PBE calculations in GPAW locate the biaxial strain in the (0001) plane that gives Zr3Si3N8 (P-6) a strain normal to the plane of -0.942 %, within 0.090 %. We can run calculations only at -1.6, -0.8, +0.8 and +1.6 %.

At -0.8 %, the first run yields 0.438 %. The current result is too high, and a crystal that is stretched in a plane usually gets thinner across it. The search therefore tries +1.6 % next and obtains -0.882 %. That meets the target of -0.942 % within the tolerance, and the search stops.